The task: find, among 9 crystals of space group P3m1, a crystal whose minimum direct gap comes within 0.090 eV of 1.232 eV. CP2K computes one candidate after the other with rev-vdW-DF2. The atomic positions and cell shapes are relaxed beforehand with PBEsol.

The search can draw on the mean atomic mass, known for all candidates and listed below.

```
candidate   mean atomic mass (u)
YScAlN3                     33.8
AlInP2                      50.9
SiC                         20.0
ZrSiC2                      35.8
AlGa2In3P6                  58.1
Hg2Pb2SeS3                 123.8
ScAlP2                      33.5
Mg2Zn3CdO6                  37.8
Al2SbAs                     62.7
```

The search draws on a trend in earlier results for crystals of space group P3m1. Those with a higher mean atomic mass mostly show a smaller minimum direct gap.

For SiC, the first candidate, the calculation returns 3.209 eV.

That is too high, so we pick a crystal with a higher mean atomic mass: Al2SbAs, with 62.7 u. It gives 0.336 eV.

A linear estimate places the target at a mean atomic mass of about 49.4 u. The candidate nearest to that is AlInP2, at 50.9 u, and it gives 1.538 eV.

On a straight line, the target sits at a mean atomic mass around 53.9 u. We pick AlGa2In3P6, whose mean atomic mass of 58.1 u comes closest, and obtain 0.681 eV.

The search rule and the data collected over four runs agree on where to look: a mean atomic mass between 50.9 u and 58.1 u. The list of untried candidates, however, holds nothing in that interval, and the search ends there. Of all the crystals tested, AlInP2 comes closest, with 1.538 eV.